Searching over the biaxial strain in the (001) plane for a wanted volume per atom of HfSi2GeO8 (Imm2)

The task is to find the biaxial strain in the (001) plane at which HfSi2GeO8 (Imm2) has a volume per atom of 9.041 Å³. A deviation of 0.030 Å³ is allowed. Each run uses PET-MAD-S 1.6+D3(BJ) in UPET. Settings in between cannot be run. The allowed settings are -2, -1, 0, +1 and +2 %.

A first run at -1 % gives 9.187 Å³.
The last result was too high. The next step follows from the fact that stretching a crystal usually gives it more volume. We therefore try -2 %. The run gives 9.058 Å³.
The result agrees with 9.041 Å³ within the tolerance. The search ends after two runs.